To find a change in volume per atom of 3.594 %, within 0.100 %, among 14 tellurium-doped crystals, we calculate the change in volume per atom of single candidates in turn, with PET-OMAD-S in UPET. For each candidate, the table lists the distance to the site's neighbours from earlier calculations.

| candidate | crystal structure | defect | mean distance to neighbours (Å) |
|---|---|---|---|
| Hf4CoIr3Sb4 | P-43m | Te-doped, cell of 24 atoms | 2.9537 |
| Cd6Se5S | Cm | Te-doped, cell of 36 atoms | 2.7736 |
| Ga3Sb2As | P3m1 | Te-doped, cell of 24 atoms | 2.7127 |
| AlGa2As2N | Imm2 | Te-doped, cell of 30 atoms | 2.6084 |
| Ta2Se8I | I422 | Te-doped, cell of 44 atoms | 3.0135 |
| Ir2P | antifluorite | Te-doped, cell of 24 atoms | 2.5505 |
| Cu3SbSe4 | Pmn2_1 | Te-doped, cell of 32 atoms | 2.5997 |
| Zn2SeS | P-4m2 | Te-doped, cell of 32 atoms | 2.5796 |
| Al5Sb2As3 | C2 | Te-doped, cell of 30 atoms | 2.7207 |
| CdS | zinc blende | Te-doped, cell of 32 atoms | 2.8412 |
| BaMg2Bi2 | P-3m1 | Te-doped, cell of 30 atoms | 2.9882 |
| CsMo3Se3 | P6_3/m | Te-doped, cell of 28 atoms | 2.8323 |
| Mo3PC2 | R32 | Te-doped, cell of 24 atoms | 2.5476 |
| Al4PN3 | P3m1 | Te-doped, cell of 32 atoms | 2.6138 |

A useful guide comes from earlier results for tellurium-doped crystals. Those with a larger distance to the site's neighbours mostly have a smaller change in volume per atom, so we pick candidates with this in mind. Starting with Te-doped BaMg2Bi2, we obtain -0.109 %. Too low, then, and so the next candidate should have a smaller distance to the site's neighbours. We take Te-doped Ga3Sb2As (2.7127 Å) and find 0.603 %. This is too low, so we turn to a crystal with a smaller distance to the site's neighbours: Te-doped Mo3PC2, whose distance to the site's neighbours is 2.5476 Å. It gives 6.623 %. The last two results, joined by a straight line, reach the target at a distance to the site's neighbours of roughly 2.6307 Å. Te-doped Al4PN3, with 2.6138 Å, is the nearest candidate left, and its result is 1.575 %. Joining the last two results by a straight line, we expect the target at a distance to the site's neighbours near 2.5873 Å. The closest remaining candidate is Te-doped Zn2SeS (2.5796 Å), which gives 2.396 %. The value lies below the target. Moving to a smaller distance to the site's neighbours, we calculate Te-doped Ir2P, whose distance to the site's neighbours is 2.5505 Å, and get 3.636 %. This is our crystal: Te-doped Ir2P gives 3.636 %, which meets the target of 3.594 %. The search took six runs.